# Finding the right biaxial strain in the (001) plane for the mean nearest-neighbour distance of Ni7Au (P4/mmm)

For Ni7Au (P4/mmm), we want a mean nearest-neighbour distance of 2.446 Å (within 0.005 Å) and ask which biaxial strain in the (001) plane gives it. Calculations with EAM in LAMMPS 22 Jul 2025 were used to find out. The runs were limited to -4.5, -3, -1.5 and 0 %, so no other settings were available to us.

At -4.5 %, the result is 2.410 Å. Since stretching a crystal usually moves its atoms apart and our value was too low, it made sense to try -1.5 % next. That run gave 2.480 Å. A straight line through the last two runs reaches the target at about -3.0 %. The nearest setting we can use is -3 %, and it gives 2.445 Å. We stopped here, since this result is within the tolerance. In total the search took three runs.